The question was which of 13 sheets that contain germanium has a minimum direct gap of 0.69 eV, within 0.04 eV. We calculated the minimum direct gap for one candidate at a time with rev-vdW-DF2 in VASP. The mean nearest-neighbour distance of each candidate was already known from earlier calculations and is listed below.

\begin{tabular}{lrr}
\hline
candidate & form & mean nearest-neighbour distance (Å) \\
\hline
GeBiSbTe4 & 2 layers & 3.0239 \\
GeSn2Se3S3 & single layer & 2.5638 \\
La2GeBr2 & 3 layers & 3.0701 \\
GeO & 3 layers & 2.0825 \\
Ge2BrN & single layer & 2.1766 \\
Ge2BiSbS5 & 2 layers & 2.7080 \\
GeC & parallel, C over C & 1.8652 \\
GeSnTeS & single layer & 2.6494 \\
InGeSbTe4 & single layer & 2.9630 \\
GePbO2 & single layer & 2.0019 \\
Sc2GeTe2Se2 & single layer & 2.7203 \\
AlGe2SbSe5 & single layer & 2.7290 \\
GeSb2Te4 & 2 layers & 2.9860 \\
\hline
\end{tabular}

The choice followed earlier results for sheets that contain germanium, in which a larger mean nearest-neighbour distance was mostly accompanied by a smaller minimum direct gap. We started with GeSb2Te4, which gave 0.42 eV. The result fell short of the target, so we went to AlGe2SbSe5, whose mean nearest-neighbour distance of 2.7290 Å is smaller. It gave 0.81 eV. Too high. The next candidate, InGeSbTe4, had a larger mean nearest-neighbour distance of 2.9630 Å and came out at 0.72 eV. It was within the tolerance, so this crystal was the one sought and the search stopped.